Finding the pressure that gives RbCl (rock salt) a target change in volume per atom

The task was to determine at which pressure RbCl (rock salt) has a change in volume per atom of -13.0 % to within 0.7 %. I answered it with MACE-MPA-0 runs in MACE 0.3.16. In this setup, runs are possible only at 1.5, 3, 4.5 and 6 GPa.

At 1.5 GPa, the first result was -7.3 %. I started at the end of the available range and got a value that was too high. That leaves only the settings on one side, and I continued with 4.5 GPa, which gave -17.0 %. The linear estimate from the two latest runs is 3.3 GPa. Taking the nearest setting, 3 GPa, I obtained -12.9 %. The result lies within the tolerance of the target, so no further runs are needed.